### Screening of crystals of three elements for a target effective hole mass

This section searches 10 crystals of three elements for an effective hole mass of 0.726 mₑ within 0.050 mₑ, calculating one candidate at a time with MS2 in VASP. The following table lists the candidates together with their minimum direct gap, taken from earlier calculations.

| candidate | minimum direct gap (eV) |
|---|---|
| CsGeCl3 (cubic perovskite) | 1.005 |
| TiSnO3 (Amm2) | 1.802 |
| TiGe3O8 (Immm) | 2.094 |
| Si3GeSn2 (Imm2) | 1.065 |
| Al2AsP (R3m) | 2.594 |
| InBN2 (P-4m2) | 0.861 |
| CsCdCl3 (cubic perovskite) | 2.803 |
| LaLuO3 (R-3c) | 4.177 |
| SrAs2O6 (P-31m) | 4.215 |
| InAlN2 (R3m) | 0.863 |

In earlier results for crystals of three elements, the minimum direct gap and the effective hole mass mostly rise together, a larger minimum direct gap corresponding to a larger effective hole mass. This trend directs the search.

For InBN2, the first candidate, the calculation gives 0.309 mₑ. Too low a result calls for a larger minimum direct gap. The candidate TiSnO3, at 1.802 eV, gives 0.433 mₑ. By a linear estimate, the target corresponds to a minimum direct gap of about 4.025 eV. The candidate nearest to this, LaLuO3 at 4.177 eV, yields 0.968 mₑ. Joining the two most recent results by a straight line indicates a minimum direct gap of about 3.103 eV. Among those left, CsCdCl3 (2.803 eV) lies nearest and gives 0.618 mₑ. For the target of 0.726 mₑ, the required minimum direct gap lies between 2.803 eV and 4.177 eV, as follows from the results collected and the rule applied in the search. No untried candidate has a minimum direct gap within these bounds, so the search closes with no match. The closest result was that of CsCdCl3, 0.618 mₑ.